The aim here is to find the share of Se replaced by P at which the maximum gap near the Fermi level of ZrSe2 (sheet) comes to 0.225 eV, within 0.007 eV. Each step is a PBEsol calculation run in VASP. Since calculations could be done at 0, 4.17, 7.14 and 12.5 % only, the question must be answered among these values.

At 0 %, the starting point, the result is 0.333 eV. Too high at the outermost setting: the remaining candidates all lie on one side. Moving to 4.17 %, we obtain 0.253 eV. Still short of the target, we push on to 7.14 %, where the result is 0.220 eV. That is close enough to 0.225 eV, and the search stops after three runs.